### Screening crystals of space group R-3m by volume per atom

Of 14 crystals of space group R-3m, I want the one whose volume per atom is 28.43 Å³, within 0.70 Å³. Calculations with PET-OMAD-S in UPET are done for one candidate at a time. Here is the mean atomic mass of each candidate, known beforehand.

```json
[
  {"candidate": "Au2IO3", "mean atomic mass (u)": 94.8},
  {"candidate": "NaBiSe2", "mean atomic mass (u)": 97.5},
  {"candidate": "ZrVC2", "mean atomic mass (u)": 41.5},
  {"candidate": "Al3Ni", "mean atomic mass (u)": 34.9},
  {"candidate": "AlCuS2", "mean atomic mass (u)": 38.7},
  {"candidate": "Ga2PN", "mean atomic mass (u)": 46.1},
  {"candidate": "SnPb", "mean atomic mass (u)": 163.0},
  {"candidate": "LaAgO2", "mean atomic mass (u)": 69.7},
  {"candidate": "Bi2Se3", "mean atomic mass (u)": 131.0},
  {"candidate": "NaInS2", "mean atomic mass (u)": 50.5},
  {"candidate": "LiBiSe2", "mean atomic mass (u)": 93.5},
  {"candidate": "YSi2", "mean atomic mass (u)": 48.4},
  {"candidate": "ZrTa2B6", "mean atomic mass (u)": 57.6},
  {"candidate": "Pb4Te3Se", "mean atomic mass (u)": 161.3}
]
```

Earlier results for crystals of space group R-3m show that those with a higher mean atomic mass mostly have a larger volume per atom. This guides the choice of the next candidate. The calculation for ZrTa2B6, the first candidate, gives 9.32 Å³. The value falls short, so I move to SnPb, where the mean atomic mass is higher (163.0 u). It gives 28.13 Å³. This is the crystal that was looked for, so the search ends here.